Which of 10 crystals of the CsCl type reaches a maximum atomic spin moment of 3.0 μB? A deviation of up to 0.1 μB is accepted. The candidates are calculated one after the other, using optB86b-vdW in VASP 6.6.1. For each candidate, the mean nearest-neighbour distance was calculated earlier. The table below collects these values.

| candidate | mean nearest-neighbour distance (Å) |
|---|---|
| ZnFe | 2.5100 |
| FeCo | 2.4376 |
| FePd | 2.6152 |
| MnPt | 2.6825 |
| MnFe | 2.4147 |
| MnZn | 2.5644 |
| MnPd | 2.6765 |
| MnCo | 2.4473 |
| MnAl | 2.5347 |
| FeNi | 2.4454 |

Among crystals of the CsCl type, a larger mean nearest-neighbour distance mostly goes with a larger maximum atomic spin moment. Earlier results show this. The search uses it as a guide.

MnPd is calculated first. It gives 3.9 μB. The value lies above the target. So the next candidate should have a smaller mean nearest-neighbour distance. MnAl is chosen, at 2.5347 Å. Its result is 1.8 μB. A linear estimate from the last two results gives a mean nearest-neighbour distance of about 2.6157 Å. The closest remaining candidate is FePd, with 2.6152 Å. Its result is 3.0 μB. The tolerance is met. This crystal is the result of the search.